This study searches among 8 crystals of space group Cm for one with a band gap of 2.023 eV, to within 0.090 eV, calculating candidates one by one with HSE06 in VASP 6.6.1. Before these calculations, all structures were relaxed with r2SCAN. The mean atomic mass of each candidate is known beforehand and appears in the table below.

| candidate | mean atomic mass (u) |
|---|---|
| Zn2CdHg3Te6 | 134 |
| Ga2InP3 | 58 |
| B2SbAs | 55 |
| In4SbAs3 | 101 |
| ZrHfTi2O8 | 41 |
| Al2GaIn3N6 | 46 |
| B6AsP5 | 25 |
| Al4Ga3InN8 | 34 |

The search is guided by a trend seen in earlier results for crystals of space group Cm, where a higher mean atomic mass mostly comes with a smaller band gap.

Starting with ZrHfTi2O8, we obtain 4.277 eV.

Since the last result is too high, In4SbAs3 is chosen next for its higher mean atomic mass of 101 u. The calculation gives 0.241 eV.

The value is below the target. The next candidate therefore has a lower mean atomic mass: Al2GaIn3N6, at 46 u, gives 2.043 eV.

This crystal is therefore the one that was looked for, and the search ends here.